### Search over share of Ni replaced by Ir for a target lattice parameter c of Ni3PdSi4 (Pm)

The task was to determine at which share of Ni replaced by Ir Ni3PdSi4 (Pm) has a lattice parameter c of 5.89 Å to within 0.01 Å. I answered it with MACE-MPA-0 runs in MACE. Calculations can be carried out at 0, 16.7, 50, 83.3 and 100 % and at no other setting.

The first run, at 83.3 %, gave 6.09 Å. The value is above the target. To find the direction, I tried 100 %, which gave 6.14 Å.

The linear estimate from the two latest runs is 16 %. Taking the nearest setting, 16.7 %, I obtained 5.95 Å. I continued in the same direction to 0 %, since the previous step had not gone far enough. It gave 5.89 Å. The result lies within the tolerance of the target, so no further runs are needed.